**Strain along [010] under uniaxial stress as a control on the mean nearest-neighbour distance of Cd5PbSe4S2 (Cm)**

Goal: a mean nearest-neighbour distance of 2.6146 Å for Cd5PbSe4S2 (Cm), within 0.0004 Å, by choice of strain along [010] under uniaxial stress. The runs are done with r2SCAN in VASP. The calculations can be set up for the following settings and no others: -1.5, -0.75, 0, +0.75 and +1.5 %.

A first run at 0 % returns 2.6194 Å.

It is known that stretching a crystal usually moves its atoms apart. The value so far is too high, so the next run uses -0.75 %, with a result of 2.6171 Å.

Fitting a straight line to the last two results puts the target near -1.57 %. The run at -1.5 %, the nearest setting, gives 2.6148 Å.

The deviation from the target of 2.6146 Å is within the tolerance, so no further runs are needed.